The question is at which share of P replaced by N the lattice parameter a of Al2AsP (P3m1) reaches 3.67 Å, within 0.02 Å. This can be answered with calculations using r2SCAN in VASP. Runs can be set up at 0, 33.3, 66.7 and 100 %, but not at any setting other than these.

A first run at 0 % comes out at 3.93 Å.
The first run used a setting at one end of the range, and its value came out too high. That leaves only the settings on one side, so the next run uses 33.3 %. It gives 3.80 Å.
A linear estimate based on the last two runs suggests 67 %. The closest setting is 66.7 %, and the calculation there gives 3.66 Å.
That is within tolerance of the target, so the search stops here.